We search among 14 crystals that contain oxygen for one with a minimum direct gap of 1.175 eV. A difference of 0.100 eV is allowed. Each candidate is calculated in turn with PBEsol in SIESTA.

For each candidate, earlier calculations provide the formation energy. The following table collects them.

\begin{tabular}{lr}
\hline
candidate & formation energy (eV/atom) \\
\hline
YAlO3 (cubic perovskite) & -3.37 \\
Ta2MoO8 (Cmm2) & -2.59 \\
Zr2HfPb3O9 (Cmmm) & -2.69 \\
Ba3ZrHf2O9 (P4/mmm) & -3.66 \\
K2WO4 (spinel) & -2.29 \\
ScInO3 (I4/mcm) & -2.07 \\
ZrHf2SnO8 (C2/m) & -3.18 \\
Sr2ZrHfO6 (Amm2) & -3.53 \\
La2LuAlO6 (Pm) & -3.38 \\
CaZnO2 (P-4m2) & -2.33 \\
Sc2ZnSnO6 (P-6m2) & -2.48 \\
KNbO3 (Amm2) & -2.72 \\
ZrTiSn2O6 (P4/mmm) & -2.51 \\
Ba2TaBiO6 (I4/m) & -2.74 \\
\hline
\end{tabular}

The formation energy helps us here. In earlier results for crystals that contain oxygen, crystals with a higher formation energy mostly had a smaller minimum direct gap. The search begins with YAlO3, which gives 3.417 eV. This is too high. So we pick a crystal with a higher formation energy: Sc2ZnSnO6, with -2.48 eV/atom. It gives 0.634 eV. A linear estimate through the two most recent results gives a formation energy of about -2.65 eV/atom. Of the candidates still available, Zr2HfPb3O9 lies nearest at -2.69 eV/atom, and its result is 2.367 eV. The result is too high. A crystal with a higher formation energy should help. We choose ZrTiSn2O6, at -2.51 eV/atom, and get 1.123 eV. This is the crystal we want. It took four runs to find it.